Which of 12 crystals that contain gallium has a volume per atom of 13.19 Å³, within 0.90 Å³? The volume per atom is calculated for one candidate at a time with HSE06 in the unnamed code.

The mean atomic mass of each candidate is already known and is listed below.

```
candidate     structure  mean atomic mass (u)
GaHO2              Pnma                  25.7
AlGaInSb3            Cm                  96.1
Ga4InP5             R3m                  54.9
GaSb        zinc blende                  95.7
GaP           rock salt                  50.3
GaBi          rock salt                 139.4
Li3AlGa2O6           Cm                  23.6
Ga7In            I4/mmm                  75.4
MnGa4             Im-3m                  66.8
GaBi        zinc blende                 139.4
GaN           rock salt                  41.9
GaSb          rock salt                  95.7
```

Earlier results for crystals that contain gallium show that those with a higher mean atomic mass mostly also have a larger volume per atom. This relation guides the choice of the next candidate.

The first result, for GaP, is 16.72 Å³.

Being too high, the last result points to a lower mean atomic mass. GaHO2, with 25.7 u, is calculated next and gives 8.23 Å³.

The straight line through the two most recent results reaches the target near a mean atomic mass of 40.1 u. GaN, with 41.9 u, is the closest candidate left. Its result is 9.32 Å³.

The search ends without a match. Based on the results so far and the rule guiding the search, the wanted crystal should have a mean atomic mass between 41.9 u and 50.3 u, yet none of the untried candidates falls in that range. The closest result was that of GaP, at 16.72 Å³.